Work function of TaN (WC type) as a function of thickness of a film with (11-20) faces

Which thickness of a film with (11-20) faces gives TaN (WC type) a work function of 4.660 eV, to within 0.005 eV? Calculations with LDA in GPAW are used to find out. All structures had been relaxed with PBEsol before these calculations were made. Consider only 4.4, 5.9, 7.3 and 8.8 Å, since runs at any other setting are not possible here.

We begin at 7.3 Å and obtain 4.651 eV.

The first value lies below the target. A second run at 8.8 Å is needed to find the direction, and it yields 4.663 eV. Since this agrees with the target 4.660 eV within the tolerance, the search stops here.